# Pressure required for a target volume per atom of Ga3InO6 (Cm)

The pressure is sought at which Ga3InO6 (Cm) has a volume per atom of 11.02 Å³ within 0.03 Å³. Each run is a WC calculation in SIESTA. The choice of setting is restricted to 0, 2.5, 5 and 7.5 GPa.

At 5 GPa, the first result is 11.22 Å³.

With the value too high and given that pressure lowers the volume per atom, the next run uses 7.5 GPa. It gives 11.03 Å³.

The result is within the tolerance, so the search stops here, after two runs.